**Finding a crystal with a target elastic constant C12 among crystals of space group P3m1 that contain bromine**

We search 11 crystals of space group P3m1 that contain bromine for an elastic constant C12 of 29 GPa, allowing 1 GPa. The elastic constant C12 of each candidate is computed separately with PET-MAD-S 1.6 in UPET. Earlier calculations give the formation energy of each candidate:

```json
[
  {"candidate": "Mg2PBr", "formation energy (eV/atom)": -1.163},
  {"candidate": "Cu4BrCl3", "formation energy (eV/atom)": -0.518},
  {"candidate": "Na2InBr2Cl", "formation energy (eV/atom)": -1.575},
  {"candidate": "Pb2SbBr", "formation energy (eV/atom)": -0.437},
  {"candidate": "Na4PBr2N", "formation energy (eV/atom)": -1.019},
  {"candidate": "NaAgBr2", "formation energy (eV/atom)": -1.223},
  {"candidate": "Na2LiBr2Cl", "formation energy (eV/atom)": -1.938},
  {"candidate": "Cu2BrCl", "formation energy (eV/atom)": -0.484},
  {"candidate": "LiCuBrCl", "formation energy (eV/atom)": -1.190},
  {"candidate": "LiCuIBr", "formation energy (eV/atom)": -1.048},
  {"candidate": "CsTiTlBr6", "formation energy (eV/atom)": -1.608}
]
```

Among crystals of space group P3m1 that contain bromine, a higher formation energy has mostly gone with a higher elastic constant C12 in earlier results, and the search uses this as a guide.

The first result, for Cu4BrCl3, is 52 GPa. This is too high, so the next candidate has a lower formation energy: NaAgBr2, with -1.223 eV/atom. It gives 23 GPa. A straight line through the last two results puts the target at a formation energy of about -1.077 eV/atom. Of the remaining candidates, LiCuIBr comes nearest (-1.048 eV/atom), and it gives 29 GPa. The result for LiCuIBr, 29 GPa, is close enough to 29 GPa. That ends the search after three runs.